Using PET-OMat-S in UPET, I look for the pressure at which InB3As2N2 (R3m) reaches a lattice parameter a of 3.168 Å, within 0.006 Å. Available settings: 0, 4, 8, 12 and 16 GPa. Calculations at other settings are not possible.

Starting at 0 GPa, I get 3.290 Å. So far the result is too high. Because pressure usually shortens the lattice parameters, the next run used 8 GPa. It gives 3.224 Å. From a straight line through the last two points, the target lies at roughly 14.8 GPa. I use 16 GPa and get 3.169 Å. This meets the target within the tolerance, which ends the search after three runs.